# Pressure as a means of setting the lattice parameter a of NaLiNb2O6 (R3)

Calculations with MACE-MPA-0 in MACE are used to locate the pressure at which the lattice parameter a of NaLiNb2O6 (R3) reaches 5.3116 Å to within 0.0050 Å. Runs are limited to 0, 1.5, 3, 4.5 and 6 GPa, and no intermediate settings are available.

Starting at 0 GPa, we obtain 5.4173 Å.

Physically, pressure usually shortens the lattice parameters. As the value so far is too high, the next run was made with 1.5 GPa, which yields 5.3864 Å.

From the last two runs, a linear estimate puts the target at roughly 5.1 GPa. The run at 4.5 GPa, the nearest available setting, gives 5.3353 Å.

A straight line through the last two runs reaches the target at about 5.9 GPa. The nearest available setting is 6 GPa, which gives 5.3135 Å.

This agrees with the target of 5.3116 Å within the tolerance, and the search ends after four runs.